Which of these 11 crystals that contain lead has a longitudinal speed of sound of 3.13 km/s, within 0.10 km/s? I answered this with SevenNet-0 calculations in SevenNet, one candidate after another. Earlier calculations give the following mean nearest-neighbour distance for the candidates:

| candidate | mean nearest-neighbour distance (Å) |
|---|---|
| Si2PbN4 (I-42d) | 1.8201 |
| SnPb3Te3Se (P4/mmm) | 3.1651 |
| CaHf2PbO6 (P4/mmm) | 2.2223 |
| CaSn2PbO6 (P4/mmm) | 2.2075 |
| SnPb3Te4 (P4/mmm) | 3.2435 |
| La2Cu2PbO6 (I4/mmm) | 2.1435 |
| Cu2SnPbTe4 (I-4) | 2.7043 |
| CdPb5Se6 (C2/m) | 2.9759 |
| ZrNbPb2O6 (P4/mmm) | 2.2291 |
| La4SnPb3O4 (I4mm) | 2.6478 |
| BaSrTiPbO6 (Pmm2) | 2.1264 |

The choice is guided by earlier results for crystals that contain lead, where a larger mean nearest-neighbour distance has mostly come with a lower longitudinal speed of sound.

I start with SnPb3Te4, which gives 3.00 km/s. To bring the value up I go to a smaller mean nearest-neighbour distance: SnPb3Te3Se at 3.1651 Å gives 3.02 km/s. The value falls short, so the next candidate is CdPb5Se6, with the smaller mean nearest-neighbour distance of 2.9759 Å. I get 2.96 km/s. CdPb5Se6 did not behave as the rule of thumb predicts and moved the value away from the target. I conclude that the mean nearest-neighbour distance is not everything and continue. To bring the value up I go to a smaller mean nearest-neighbour distance: Cu2SnPbTe4 at 2.7043 Å gives 2.74 km/s. The result for Cu2SnPbTe4 moved away from the target, against the rule of thumb, so the mean nearest-neighbour distance is not all that counts. I continue the search. To bring the value up I go to a smaller mean nearest-neighbour distance: La4SnPb3O4 at 2.6478 Å gives 3.07 km/s. I stopped here, since this crystal fits the target of 3.13 km/s.